### Searching crystals that contain gallium for a given elastic constant C11

We search 15 crystals that contain gallium for an elastic constant C11 of 155.6 GPa, allowing 7.0 GPa. The candidates are calculated one after another with PET-MAD-S 1.6, using UPET. We begin from earlier calculations, which give the following formation energy for the candidates.

```
candidate           formation energy (eV/atom)
AlGa4InSb6 (P3m1)                       -0.218
NbGaS4 (R-3m)                           -0.519
KGaHg2 (F-43m)                          -0.010
GaH2F (P4/mmm)                          -0.756
RbGaCuAs2 (P-4m2)                       -0.269
AlGa2BiAs2 (I-4m2)                      -0.315
GaAgAu2 (F-43m)                          0.007
AlGa3In2Sb6 (P3m1)                      -0.213
Al3GaInN5 (R3m)                         -1.064
AlGa2As3 (P3m1)                         -0.501
K2Ga3Cd3 (R3m)                           0.101
Al2Ga3Sb3As2 (R3m)                      -0.352
YGaIn2N4 (P3m1)                         -0.576
GaAlP2 (R3m)                            -0.630
GaCuTeSe (P3m1)                         -0.399
```

Earlier results for crystals that contain gallium show that those with a higher formation energy mostly have a lower elastic constant C11. This guides the choice.

1. We begin with GaAgAu2. Its elastic constant C11 comes out as 75.2 GPa.
2. This is too low, so the next candidate should have a lower formation energy: RbGaCuAs2, with -0.269 eV/atom. It gives 54.6 GPa.
3. With RbGaCuAs2, the value moved away from the target instead of towards it. This shows that the formation energy does not settle the matter alone, and the search continues. To bring the value up, we pick a crystal whose formation energy is lower: GaAlP2, at -0.630 eV/atom. The result is 153.6 GPa.

The search is therefore complete after three runs, and this crystal is the answer.